The aim is to locate the pressure for which the minimum optical phonon frequency of MgGeO3 (R-3) comes to 202 cm⁻¹ within 1 cm⁻¹, using PBEsol in VASP. Keep in mind that the available settings are limited to 0, 4, 8 and 12 GPa.

At 0 GPa, the first result is 197 cm⁻¹. The first run used the setting at the very end of the range, and its result was too low, so the search continued with the settings on the only side left, beginning with 8 GPa. It gave 206 cm⁻¹. From a straight line through the last two runs, the target should be met at around 4.4 GPa. The closest setting is 4 GPa, and it gives 202 cm⁻¹. The result is within the tolerance, which ends the search after three runs.